### Finding the volume per atom that gives HfN (CsCl type) its wanted pressure

We ask at which volume per atom the pressure of HfN (CsCl type) reaches -2.1 GPa, within 0.9 GPa, and answer this with calculations using PBEsol in the unnamed plane-wave code. Only the settings 10.864, 11.053, 11.081 and 11.298 Å³ enter the calculations, so the answer must come from among them.

Starting at 10.864 Å³, we find 0.1 GPa. The value so far is too high. Since a smaller volume means a higher pressure, the search moves to 11.053 Å³, which gives -4.2 GPa. The neighbouring settings 10.864 Å³ and 11.053 Å³ give results on either side of -2.1 GPa, but neither falls within the tolerance. The closer of the two is 11.053 Å³, with -4.2 GPa. A straight line between the two results reaches the target at about 10.961 Å³.